Among 12 crystals that contain lithium, we seek one whose elastic constant C33 is 125.91 GPa, to within 6.00 GPa. Each candidate is calculated in turn with MACE-MPA-0, using MACE 0.3.16.

We begin from the values of mean nearest-neighbour distance found in earlier calculations, which are given for each candidate in the table.

```
candidate       structure  mean nearest-neighbour distance (Å)
Cs2LiInI6          P4/mmm                                 3.16
Li2BiSbO6              R3                                 2.05
Li2BiSbO6            P4/m                                 2.09
CaLi4N2          I4_1/amd                                 2.02
LiNbS3               R-3c                                 2.44
LiYSO                P3m1                                 2.19
LiYSeO               P3m1                                 2.19
Li4HgP2              R-3m                                 2.51
Li2ScTaCo4           R-3m                                 2.49
LiSiPb           P6_3/mmc                                 2.93
NaLiFe2As2           P4mm                                 2.51
NaLi3Nb2Sb2O12         R3                                 2.01
```

Since earlier results for crystals that contain lithium show that a larger mean nearest-neighbour distance mostly accompanies a lower elastic constant C33, we let the mean nearest-neighbour distance guide the choice.

1. Starting with Li2BiSbO6 (R3), we obtain 87.81 GPa.
2. Too low a value calls for a smaller mean nearest-neighbour distance. The next candidate is NaLi3Nb2Sb2O12, at 2.01 Å, and it yields 229.04 GPa.
3. As the result is too high, we proceed to CaLi4N2, whose mean nearest-neighbour distance of 2.02 Å is larger. The calculation gives 129.83 GPa.

This meets the requirement, and the search is complete after three runs.